Using VASP 6.6.1 and rev-vdW-DF2, we search for the strain along [1-100] under uniaxial stress at which ScGe2SbTe5 (P3m1) reaches a volume per atom of 29.131 Å³ within 0.020 Å³. Calculations are available only at the following settings: -1, -0.5, 0, +0.5 and +1 %.

The first run, at 0 %, gives 29.165 Å³.

So far the result is too high. We know that stretching a crystal usually gives it more volume. Following that, the next run uses -0.5 % and yields 29.088 Å³.

Here the search ends without success. The results for -0.5 % and 0 %, two neighbouring settings, bracket the target of 29.131 Å³, and neither is close enough. We report 0 % as the closest, with 29.165 Å³. A straight line between the two would reach the target at about -0.22 %.